Finding the right share of Sb replaced by As for the Debye temperature of GaAlSb2 (Cm)

Our aim was to tune the share of Sb replaced by As until the Debye temperature of GaAlSb2 (Cm) came within 4.0 K of 270.3 K. All runs were done in the unnamed code with PBE. Our choice was restricted to the settings we could actually run, which were 0, 25, 50, 75 and 100 %.

The first run, at 25 %, gives 279.7 K. The result is too high. With only one point the direction is unclear, so we checked 75 % as well: 323.8 K.

We went in the wrong direction there. Switching to the other side, at 0 %, gives 262.1 K. The target of 270.3 K lies between the results for 0 % and 25 %, which are neighbouring settings, but neither result is within the tolerance. The closest one is 0 % with 262.1 K. A straight line between the two results would reach the target at about 12 %.